# Selecting among crystals with the spinel structure by formation energy

To find a crystal among 12 crystals with the spinel structure with a formation energy of −1.759 eV/atom to within 0.100 eV/atom, sequential r2SCAN calculations were carried out in the unnamed code.

The volume per atom of each candidate, known from earlier calculations, is listed below.

| candidate | volume per atom (Å³) |
|---|---|
| Cr2FeO4 | 10.4 |
| AlCo2O4 | 9.8 |
| In2CdO4 | 13.9 |
| ZnAl2O4 | 9.4 |
| AlNi2O4 | 9.5 |
| Co2NiTe4 | 21.0 |
| Cr2FeTe4 | 26.1 |
| LiTi2O4 | 10.5 |
| Co2NiSe4 | 16.9 |
| ZnGa2O4 | 10.3 |
| Co2NiO4 | 9.2 |
| ZnIn2O4 | 12.7 |

Candidates were chosen according to earlier findings for crystals with the spinel structure, in which a larger volume per atom mostly accompanied a higher formation energy.

1. The calculation for Cr2FeO4, the first candidate, yielded −2.126 eV/atom.
2. As the result was too low, In2CdO4 followed, with a larger volume per atom of 13.9 Å³. It gave −1.698 eV/atom.

The result met the target of −1.759 eV/atom within the tolerance, and this crystal was taken as the one sought.